This section seeks the strain along [11-20] under uniaxial stress that brings the band gap of GaSe (P-6m2) to 0.90 eV, within 0.02 eV. The calculations are done with PBE+D3(BJ) in VASP. Only the settings -3, -2, -1 and 0 % were available for the runs.

Starting at 0 %, the calculation gives 0.76 eV.

Because the opening run already used the outermost setting and came out too low, the search could move in one direction only. The next run used −2 %, with the result 0.93 eV.

Choosing −1 %, which lies between −2 % and 0 %, where the target is bracketed, gives 0.85 eV.

No setting reaches the target. The neighbouring settings −2 % and −1 % give results on either side of 0.90 eV, but neither lies within the tolerance. The closer of the two is −2 %, with 0.93 eV. A straight line between the two results reaches the target at about −1.6 %.